The aim is to establish, by PBEsol calculations in VASP 6.6.1, the biaxial strain in the (0001) plane at which the maximum zone-centre phonon frequency without LO shift of GeC5 (P3m1) equals 1244.9 cm⁻¹ to within 1.0 cm⁻¹. For this study, calculations are possible at -1.2, 0, +1.2 and +2.4 % and at no other setting.

The initial run was made at 0 % and gave 1237.9 cm⁻¹.

The result falls short of the target, but one run cannot show the trend. A second run at +2.4 % gives 1226.4 cm⁻¹.

A straight line through the last two runs suggests -1.5 %. The nearest setting that can be used is -1.2 %, giving 1245.5 cm⁻¹.

The result is within tolerance of the target of 1244.9 cm⁻¹, and the search closes here.